We ask at which share of Hf replaced by Zr the mean nearest-neighbour distance of Hf6CN5 (C2/m) reaches 2.274 Å, within 0.002 Å, and answer this with calculations using PBEsol in VASP 6.6.1. Only the settings 0, 16.7, 66.7, 83.3 and 100 % enter the calculations, so the answer must come from among them.

Starting at 0 %, we find 2.239 Å. With the first run at the edge of the range and its value too low, every remaining candidate lies on one side. The search turns to 16.7 % and obtains 2.242 Å. The last step helps but does not reach the target. Moving on to 83.3 % yields 2.268 Å. A straight line through the last two runs reaches the target at about 99 %. The nearest available setting is 100 %, and it gives 2.274 Å. With this result inside the tolerance, the search concludes.